Calculations with HSE06@PBE in GPAW 26.7.0 were used to find the share of Hf replaced by Zr that brought the band gap of HfO2 (P4_2/nmc) to 6.09 eV, within 0.02 eV. The calculations started from structures already relaxed with PBEsol. Settings available for the runs: 0, 25, 50, 75 and 100 %. Nothing in between could be run.

The first run, at 75 %, gave 6.19 eV. Too high. With only one point the direction was not known, so a second run followed at 25 %, giving 6.39 eV. Since the last step had gone the wrong way, a run on the other side, at 100 %, was made next. It gave 6.10 eV. That met the target within the tolerance. The search was closed after three runs.